Target: a volume per atom of 11.121 Å³ for Si3GeO8 (C2), within 0.200 Å³. The setting varied is pressure, and the volume per atom is calculated with SevenNet-l3i5 using SevenNet. Only the following settings can be checked: 0, 4, 8, 12 and 16 GPa.

Starting at 8 GPa yields 11.757 Å³. At this stage the value is too high. Given that pressure lowers the volume per atom, 12 GPa is the setting to try. It returns 11.046 Å³. That is within tolerance of the target, so the search stops here. For reference, interpolation gives about 11.58 GPa as the setting for exactly 11.121 Å³.